# Finding the share of Ge replaced by Si at which BeGeAsP (Pm) reaches a target mean nearest-neighbour distance

Question: at which share of Ge replaced by Si does the mean nearest-neighbour distance of BeGeAsP (Pm) reach 2.2206 Å, within 0.0010 Å? Calculations with SevenNet-0 in SevenNet answer it. Runs are possible only at 0, 25, 50 and 75 %.

The first try uses 25 % and yields 2.2388 Å. The value lies above the target, and a single point gives no direction. We therefore try 50 % and get 2.2289 Å. The linear estimate from the last two runs is about 71 %. We run at 75 %, the closest available setting, and get 2.2202 Å. That is within the tolerance. The search ends after three runs.

The following table gives every run, in the order it was made.

| share replaced (%) | mean nearest-neighbour distance (Å) |
|---|---|
| 25 | 2.2388 |
| 50 | 2.2289 |
| 75 | 2.2202 |